The question is which of 14 crystals of four elements has a bulk modulus of 64 GPa to within 8 GPa. The bulk modulus is obtained candidate by candidate from PET-OMat-S calculations in UPET.

From earlier calculations, the mean nearest-neighbour distance of each candidate is already known, and the values are listed below.

\begin{tabular}{lrr}
\hline
candidate & structure & mean nearest-neighbour distance (Å) \\
\hline
Ta5VC2N4 & Cm & 2.062 \\
FeNi4GeO8 & F-43m & 1.900 \\
Nb4CrCN4 & R3m & 2.166 \\
YAg2B2C & I4/mmm & 1.963 \\
Lu2FeCoC2 & Pmmm & 2.018 \\
Nd2GaAu2Bi & P-6m2 & 2.916 \\
Ta3NbC2N2 & P3m1 & 2.054 \\
Cd3Hg2Se3S2 & R3m & 2.626 \\
Co2NiPdGe4 & Pm & 2.380 \\
Ta2SiGe4Pb & P-42m & 2.522 \\
Ag4Bi4Se7S & R3m & 2.871 \\
CoPdSiGe & Pmn2\_1 & 2.382 \\
SnPb2Se2S & Immm & 3.007 \\
Al5AsP3N & Cm & 2.210 \\
\hline
\end{tabular}

Within crystals of four elements, those with a larger mean nearest-neighbour distance have in earlier results mostly shown a lower bulk modulus, so the mean nearest-neighbour distance serves as a guide when choosing among the candidates.

The search starts with FeNi4GeO8, for which the result is 166 GPa.

The result is too high, so we pick CoPdSiGe, which has a larger mean nearest-neighbour distance of 2.382 Å. Its calculation gives 154 GPa.

That is too high, so the next candidate should have a larger mean nearest-neighbour distance: Ag4Bi4Se7S, with 2.871 Å, which gives 55 GPa.

That is too low, so the next candidate should have a smaller mean nearest-neighbour distance: Cd3Hg2Se3S2, with 2.626 Å, which gives 46 GPa.

With Cd3Hg2Se3S2, the value moved away from the target instead of towards it, which shows that the mean nearest-neighbour distance is not the only factor. We continue the search. Since the result is below the target, we turn to a crystal with a smaller mean nearest-neighbour distance, namely Ta2SiGe4Pb (2.522 Å). It gives 63 GPa.

This is the crystal we were looking for, so the search ends here after five runs.